# Setting the density of AlGa2As3 (I-4m2) by biaxial strain in the (001) plane

This search uses GFN1-xTB in tblite 0.8.0 to find out at which biaxial strain in the (001) plane the density of AlGa2As3 (I-4m2) comes to 4.62 g/cm³, within 0.01 g/cm³. Runs can be done only at 0, +1, +2 and +3 %, and at no other settings.

The first run, at 0 %, gives 4.66 g/cm³.

+2 % comes next, because the value is too high and stretching a crystal usually lowers its density. This run gives 4.58 g/cm³.

Drawing a straight line through the last two results puts the target near +1.0 %. We run the nearest available setting, +1 %, and get 4.62 g/cm³.

This is close enough to 4.62 g/cm³, and the search ends.